Calculations with PBEsol in VASP 6.6.1 are used to search 13 films with (11-20) faces for one with a net spin moment per atom of 0.469 μB, within 0.060 μB. Only one candidate is calculated at a time. For each candidate, the mean nearest-neighbour distance has been calculated previously. These values are collected in the table.

```
candidate          crystal structure                    film  mean nearest-neighbour distance (Å)
HoScSb2(11-20)                  R-3m                   4.2 Å                                2.881
AlCo3Ag2(11-20)                    –  8 Å, Al at the surface                                2.398
V2Cr3B10(11-20)                    –   7 Å, V at the surface                                1.867
CoPtO2(11-20)                   R-3m                   5.6 Å                                1.875
CoNiPt2Si2(11-20)                R3m                   7.7 Å                                2.276
Cr3Mo2B10(11-20)                   –  7 Å, Mo at the surface                                1.863
CoAg(11-20)                  WC type                   8.0 Å                                2.434
Fe2Ni2AsP(11-20)                R-3m                   5.6 Å                                2.205
GdY2N3(11-20)                  P-3m1                   6.9 Å                                2.221
Ni(11-20)                        hcp                   7.3 Å                                2.355
MnTe(11-20)                NiAs type                   8.3 Å                                2.704
CoCu(11-20)                     R-3m                   7.4 Å                                2.366
CrSb(11-20)                NiAs type                   3.9 Å                                2.664
```

For films with (11-20) faces, earlier results indicate that the net spin moment per atom is mostly larger where the mean nearest-neighbour distance is larger. This trend is used in choosing the next candidate.

The first candidate is CoCu(11-20), and its net spin moment per atom is found to be 0.810 μB. As the result is too high, Fe2Ni2AsP(11-20) is taken next, its mean nearest-neighbour distance of 2.205 Å being smaller. The calculation gives 0.480 μB. This result is within the tolerance of the target, so the search among the crystals is complete.